We want a crystal with a density of states near the Fermi level of 0.492 states/eV per atom, give or take 0.020 states/eV per atom, from a set of 10 crystals that contain antimony. Each candidate gets its own PBE calculation in Quantum ESPRESSO.

Here is the mean nearest-neighbour distance of each candidate, from earlier calculations.

| candidate | mean nearest-neighbour distance (Å) |
|---|---|
| Mg2Sb (antifluorite) | 3.003 |
| Ag2BiSb (P-6m2) | 2.883 |
| AlGaSbP (R3m) | 2.466 |
| PdSb (rock salt) | 2.779 |
| In5Sb4N (R3m) | 2.665 |
| Ta2Sb (P6_3/mmc) | 2.813 |
| LiAu2Sb2 (I4/mmm) | 2.952 |
| B2SbN (P-4m2) | 1.877 |
| SbAs (P4/mmm) | 2.888 |
| Ga3InSbN3 (Pmm2) | 2.135 |

Earlier results for crystals that contain antimony show that those with a larger mean nearest-neighbour distance mostly have a higher density of states near the Fermi level. We use this to choose the next candidate. For Ag2BiSb, the first candidate, the calculation gives 0.435 states/eV per atom. Since the result is too low, we turn to Mg2Sb, which has a larger mean nearest-neighbour distance (3.003 Å). It gives 0.679 states/eV per atom. The linear estimate is a mean nearest-neighbour distance of about 2.911 Å. SbAs, whose mean nearest-neighbour distance is 2.888 Å, comes nearest and gives 0.488 states/eV per atom. That matches 0.492 states/eV per atom within the tolerance, so this is our crystal.